We look for the biaxial strain in its plane that gives Ge2PbC3 (single layer) a mean nearest-neighbour distance of 1.9855 Å, within 0.0020 Å. Each run is a PBEsol calculation in Quantum ESPRESSO. Runs were possible at a fixed set of settings only. These were 0, +1.2, +2.4 and +4.8 %.

A first calculation at 0 % gives 1.9471 Å. It is known that stretching a crystal usually moves its atoms apart. With the value too low, the search turns to +2.4 %. The result there is 1.9640 Å. Fitting a straight line to the last two runs gives about +5.5 %. So the next run is at +4.8 %. It gives 1.9848 Å. That meets the target of 1.9855 Å, so the search is over.